Finding the share of Ga replaced by In that gives Al2Ga2AsP3 (Pm) a target mean nearest-neighbour distance

Which share of Ga replaced by In brings the mean nearest-neighbour distance of Al2Ga2AsP3 (Pm) to 2.379 Å, give or take 0.003 Å? The answer comes from PBEsol calculations in VASP. The data set covers 0, 25, 50, 75 and 100 % and no intermediate settings.

At 50 %, the starting run gives 2.396 Å. Too high so far. A single point cannot tell which way the value moves, so another run is made at 0 %, giving 2.372 Å. A linear estimate from the previous two runs gives about 15 %. Next comes 25 %, the nearest available setting, with 2.379 Å. With the target of 2.379 Å met within the tolerance, the search ends.